I ran r2SCAN in VASP to find the strain along [010] under uniaxial stress at which Mg3Zn3Al4N8 (C2) reaches a volume per atom of 11.10 Å³. The tolerance was 0.01 Å³. The settings available to me are -3, -1.5, 0, +1.5 and +3 %, and nothing in between.

At 0 %, the first result is 11.15 Å³.

Right now the value is too high. Since stretching a crystal usually gives it more volume, I moved to -1.5 %. The value there is 11.13 Å³.

Drawing a straight line through the last two points puts the target near -3.8 %. The nearest setting I can use is -3 %. It gives 11.11 Å³.

That result meets the target within the tolerance. No further runs are needed.